**Finding the strain along [110] under uniaxial stress that gives Sr2HfSnO6 (I4/m) a target mean nearest-neighbour distance**

At which strain along [110] under uniaxial stress does the mean nearest-neighbour distance of Sr2HfSnO6 (I4/m) come to 2.1802 Å, within 0.0005 Å? Calculations with SevenNet-0+D3(BJ) in SevenNet answer the question. A run is possible at -1, 0, +1 and +2 %, and at no setting in between or beyond.

We start at 0 % and obtain 2.1775 Å.
Because the value is too low and stretching a crystal usually moves its atoms apart, the search chooses +2 % next. That run returns 2.1803 Å.
The target, 2.1802 Å, is reached within the tolerance, and the search stops.
Between the runs, interpolation reaches exactly 2.1802 Å at roughly +1.93 %.